We look for a maximum zone-centre phonon frequency without LO shift of 398.49 cm⁻¹, to within 10.00 cm⁻¹, among 11 crystals that contain lead, calculating the candidates one by one with PET-MAD-S 1.6 in UPET. For each candidate, the volume per atom is available from previous calculations and is listed below.

```
candidate           volume per atom (Å³)
GePbC14 (Imm2)                       8.0
CaAl4PbSe8 (P422)                   25.9
Hg3Pb2Te4Se (Imm2)                  37.3
AlPbS2F (P4/mmm)                    17.6
Si3Ge4Pb (R3m)                      23.8
RbTlPb2I6 (P4/mmm)                  49.8
MgZn5Pb2Te8 (P3m1)                  33.0
SrPbCl4 (R-3m)                      28.6
CdPbAs2 (P-4m2)                     29.9
K2SnPbCl6 (P4/mmm)                  34.8
ZnPb2Se3 (P-3m1)                    25.6
```

Previous results for crystals that contain lead point to a simple trend, in which those with a larger volume per atom mostly have a lower maximum zone-centre phonon frequency without LO shift. The choice of candidates follows this trend.

1. For the first candidate, MgZn5Pb2Te8, the calculation gives 265.67 cm⁻¹.
2. That is too low, so next comes a crystal with a smaller volume per atom: SrPbCl4, whose volume per atom is 28.6 Å³. It gives 184.40 cm⁻¹.
3. SrPbCl4 takes us further from the target, which the rule of thumb does not predict. The volume per atom alone does not decide the outcome, so the search goes on. To bring the result up, we choose Si3Ge4Pb, whose volume per atom is smaller at 23.8 Å³. The calculation gives 397.83 cm⁻¹.

So this is the crystal in question, and no further candidates need to be checked.